Choice of share of Te replaced by S for a required maximum zone-centre vibration frequency in ZnCd3Te4 (P-43m)

We need the share of Te replaced by S that brings the maximum zone-centre vibration frequency of ZnCd3Te4 (P-43m) to 156 cm⁻¹, within 7 cm⁻¹. Runs are made with r2SCAN in GPAW 26.7.0. Results can be obtained only for 0, 25, 50, 75 and 100 %.

Run 1 at 25 % gives 249 cm⁻¹. That is too high. One run does not show which way to go, so a second run is made at 50 %. It gives 260 cm⁻¹.

The result moved away from the target. Next run is on the opposite side: 0 %. It gives 160 cm⁻¹. This falls within the tolerance, and the search is done.